For YSc2Al2N5 (C2/m), the biaxial strain in the (001) plane that gives a mean nearest-neighbour distance of 2.142 Å, within 0.001 Å, is sought with PET-OMat-S calculations in UPET. Runs can be made at -1, -0.5, 0, +0.5 and +1 % and at no other settings.

At 0 %, the result is 2.146 Å. It is known that stretching a crystal usually moves its atoms apart. With the current value too high, the next setting is -0.5 %, giving 2.142 Å. That meets the target of 2.142 Å within tolerance. The search stops here, after two runs.